This section describes a search among 11 crystals that contain calcium for a volume per atom of 34.0 Å³, within a tolerance of 0.7 Å³. Each candidate was calculated in turn with r2SCAN as implemented in VASP 6.6.1. For all candidates, the mean atomic mass is already known. The values are given in the following table.

```
candidate               mean atomic mass (u)
Ca3Hf3Si2C2 (P-4m2)                    73.59
Ca2TaFeO6 (P4/mmm)                     41.29
Ba3Ca3AlBiO2 (P-4m2)                   80.02
Ba2SrCaNb4O12 (I4/mmm)                 48.30
Ca2MgSe3 (Immm)                        56.90
Ca2SeS (P4/mmm)                        47.80
CaRu2P2 (I4/mmm)                       60.83
SrCa2Te3 (Immm)                        91.76
CaCoSi2O6 (C2/c)                       25.12
CaLi2GeO4 (I-42m)                      23.82
SrCaSn2O6 (P4/mmm)                     46.11
```

In earlier results for crystals that contain calcium, the mean atomic mass and the volume per atom mostly rise together, so that a higher mean atomic mass goes with a larger volume per atom. We use this to pick candidates.

Starting with CaRu2P2, we obtain a volume per atom of 16.2 Å³. The value lies below the target. A crystal with a higher mean atomic mass is therefore next: SrCa2Te3, whose mean atomic mass is 91.76 u. It gives 34.4 Å³. The value for SrCa2Te3, 34.4 Å³, lies within the tolerance of the target, so the search stops here after two runs.